We want the strain along [0001] under uniaxial stress at which Al3InN4 (P3m1) has a minimum direct gap of 1.586 eV, within 0.010 eV. The calculations for this are done with LDA in ABINIT. The crystal structures themselves come from an earlier relaxation with PBEsol, a separate method. Only the settings -3.6, -2.4, -1.2 and 0 % can be used for the runs, so we have to pick from this list.

The calculation at 0 % comes first and gives 1.487 eV. Here is what we know so far: the first run used the end of the range, and its value is too low. The remaining settings all lie on one side of it. Trying -2.4 % next, we get 1.685 eV. A linear estimate based on the last two runs points to about -1.2 %. At -1.2 %, the nearest available setting, the result is 1.591 eV. Good, that lies within the tolerance of the target value. The search ends here.